The aim here is a lattice parameter c of 39.4824 Å for AlBAsN (R3m), to within 0.0300 Å, by adjusting the pressure. Each trial is a calculation with r2SCAN+rVV10 in VASP. The calculations can only be carried out at a fixed set of settings, namely 0, 0.5, 1 and 2 GPa.

Starting at 0 GPa, the calculation returns 39.6715 Å.

With the current result too high, physics offers a clear hint: pressure usually shortens the lattice parameters. Following that hint, the search moves to 0.5 GPa, which gives 39.4899 Å.

With this, the target of 39.4824 Å is met within the tolerance, and no further runs are needed.